### Search over strain along [0001] under uniaxial stress for a given volume per atom of Si5Ge (P3m1)

The aim is to find the strain along [0001] under uniaxial stress at which the volume per atom of Si5Ge (P3m1) reaches 20.20 Å³, within 0.02 Å³. This is determined from Tersoff calculations in LAMMPS 22 Jul 2025. The available settings are limited to -2, -1, 0, +1 and +2 %.

Starting at 0 %, the result is 20.44 Å³. So far the result is too high. It is known that stretching a crystal usually gives it more volume. This points to -1 % as the next setting, and it gives 20.32 Å³. Fitting a straight line to the last two results puts the target near -2.0 %. The run is made at -2 %, the nearest available setting, giving 20.20 Å³. The value falls inside the tolerance, which ends the search.